Among 16 crystals that contain zirconium, the target is a mean nearest-neighbour distance of 2.67 Å to within 0.02 Å. Calculations use LDA in the unnamed code and treat one candidate at a time. The mean atomic mass of each candidate is known in advance:

```
candidate          structure  mean atomic mass (u)
MgZrAl2O6                R32                 26.55
PbZrO3      cubic perovskite                 69.28
SrCaZr2O6             P4/mmm                 40.61
ZrHfO4                P2_1/c                 55.62
ZrSiGe2O8               Immm                 32.71
PbZrO3                  P4mm                 69.28
ZrSi3O8                 Cmmm                 25.29
ZrSiGe2Se8              C2/m                 74.69
ZrNi5                  F-43m                 64.11
ZrHf2GeO8                 C2                 54.07
BaZrO3      cubic perovskite                 55.31
ZrTlCuN2               P-4m2                 77.43
Zr2HfWF12               R-3m                 48.30
ZrPI                    P3m1                 83.03
CaZrF6                 Fm-3m                 30.66
ZrTiS4                 P-4m2                 44.56
```

The search draws on a trend seen earlier for crystals that contain zirconium: a higher mean atomic mass mostly comes with a larger mean nearest-neighbour distance.

1. The first candidate is ZrSiGe2O8, with a mean nearest-neighbour distance of 1.85 Å.
2. The result falls short of the target. Moving to a higher mean atomic mass, we take ZrPI (83.03 u), which gives 2.67 Å.

The search therefore ends: this is the crystal sought.